The film height of Ti2PTe2 (single layer) is to be brought to 6.597 Å, within 0.020 Å, by varying the share of Ti replaced by Zr. Each run is a PBEsol calculation in VASP. The accessible settings are limited to 0, 25, 50, 75 and 100 %.

A first run at 100 % yields 6.646 Å. Since the first run sat at one end of the range and came out too high, only the settings on the opposite side are left. 75 % is next and gives 6.601 Å. That is within the tolerance. The search stops here, after two runs.